We screen 11 crystals of space group C2 for a minimum direct gap of 4.12 eV, within 0.30 eV, calculating one candidate after another with GLLB-SC in GPAW. Before the calculations, each structure was relaxed with PBEsol. The candidates, with their known mean atomic mass:

```
candidate,mean atomic mass (u)
ZrSi2GeO8,29.0
Si3GeO8,23.7
Sc4Te3Se3,80.0
ZrHf2Si2GeN8,49.2
SiO2,20.0
LiAgP2S6,36.9
HfTiO4,48.4
Al6SbAs2P3,43.9
Ti3GeO8,28.7
MgZnO2,30.4
TeSe5,87.1
```

In crystals of space group C2, earlier results link a higher mean atomic mass mostly to a smaller minimum direct gap. This trend guides which candidate comes next.

The search begins with Ti3GeO8, at 6.06 eV.

The result is too high. Next is LiAgP2S6, whose mean atomic mass is higher (36.9 u), giving 2.79 eV.

Linear estimation from the last two results suggests a mean atomic mass near 33.6 u. Among the remaining crystals, MgZnO2 with 30.4 u is closest and gives 4.22 eV.

This is within tolerance of the target, 4.12 eV, so this crystal is the one sought. The search took three runs.